### Searching among crystals of space group R3 for a target formation energy

We search among 15 crystals of space group R3 for a crystal with a formation energy of -0.5244 eV/atom, within 0.0800 eV/atom. We calculate the formation energy for one candidate at a time with PBE in Quantum ESPRESSO.

All candidates come with a known mean atomic mass, given in the following table.

```json
[
  {"candidate": "Ga2InBiO6", "mean atomic mass (u)": 56},
  {"candidate": "LaFeBi2O6", "mean atomic mass (u)": 71},
  {"candidate": "Mn2InBiO6", "mean atomic mass (u)": 53},
  {"candidate": "AlGa2InSe6", "mean atomic mass (u)": 76},
  {"candidate": "AlGa2As3", "mean atomic mass (u)": 65},
  {"candidate": "GaIn3S6", "mean atomic mass (u)": 61},
  {"candidate": "Ti2GaCuO6", "mean atomic mass (u)": 32},
  {"candidate": "YAl2GaO6", "mean atomic mass (u)": 31},
  {"candidate": "Li2TiWO6", "mean atomic mass (u)": 34},
  {"candidate": "Ti2FeRuO6", "mean atomic mass (u)": 35},
  {"candidate": "KNiP3O9", "mean atomic mass (u)": 24},
  {"candidate": "YFeBi2O6", "mean atomic mass (u)": 66},
  {"candidate": "Cr2InBiO6", "mean atomic mass (u)": 52},
  {"candidate": "Mg2TiGeS6", "mean atomic mass (u)": 36},
  {"candidate": "ScFeBi2O6", "mean atomic mass (u)": 61}
]
```

We select candidates using earlier results for crystals of space group R3, in which a higher mean atomic mass mostly accompanies a higher formation energy.

Our first calculation, for Ti2FeRuO6, gives -2.0594 eV/atom. The result lies below the target, which points to LaFeBi2O6 with its higher mean atomic mass of 71 u. It yields -1.6615 eV/atom. The value falls short of the target. We therefore choose AlGa2InSe6, whose mean atomic mass is higher at 76 u, and obtain -0.5001 eV/atom. This crystal is therefore the one we look for, and the search ends.